Which of 14 crystals that contain nitrogen has a transverse speed of sound of 3.080 km/s, within 0.090 km/s? I calculate the transverse speed of sound with PET-OMat-S in UPET, one candidate at a time.

The table gives the volume per atom of each candidate, taken from earlier calculations.

| candidate | volume per atom (Å³) |
|---|---|
| Hf3Sn3N8 (R-3m) | 13.51 |
| Hf2Ti5N7 (C2/m) | 10.29 |
| Hf3Si3N8 (R3) | 11.84 |
| HfNbN2 (P4/mmm) | 11.34 |
| ZrTiVN3 (P3m1) | 10.19 |
| ZrHfTi4N6 (P3m1) | 10.41 |
| HfSi5N8 (R-3m) | 9.35 |
| ZrTi5N6 (P-3m1) | 10.03 |
| Ta4Nb2N3 (Cm) | 13.58 |
| InN (wurtzite) | 16.09 |
| MgZn3Ge2Sn2N8 (P1) | 12.93 |
| Zr3HfN4 (Pm-3m) | 12.01 |
| Sc5In2N7 (I4/mmm) | 11.99 |
| ZrHfRuN3 (P2_1/m) | 11.50 |

Earlier results for crystals that contain nitrogen show that those with a larger volume per atom mostly have a smaller value of transverse speed of sound. I use this to choose the next candidate.

First I calculate InN and get 2.893 km/s. That is too low, so I take a crystal with a smaller volume per atom next: Ta4Nb2N3, whose volume per atom is 13.58 Å³. It gives 2.974 km/s. Drawing a straight line through the last two points, I expect the target near a volume per atom of 10.30 Å³. I take Hf2Ti5N7, at 10.29 Å³ the nearest one left, and get 4.205 km/s. A linear estimate from the last two results gives a volume per atom of roughly 13.30 Å³. The closest remaining candidate is Hf3Sn3N8 (13.51 Å³), which yields 3.022 km/s. This is the crystal I was looking for, so the search ends here.